The task is to find the biaxial strain in the (11-20) plane at which Ge (P6_3/mmc) has a mean nearest-neighbour distance of 2.4796 Å, to within 0.0020 Å. The mean nearest-neighbour distance is calculated with rSCAN in GPAW. Only the settings 0, +1.5, +3 and +4.5 % are available for the runs, so the answer has to be one of these.

Starting at 0 %, we obtain 2.4549 Å. The value so far is too low. Since stretching a crystal usually moves its atoms apart, the next setting to try is +3 %, which gives 2.4798 Å. That result is close enough to 2.4796 Å, and the search stops after two runs.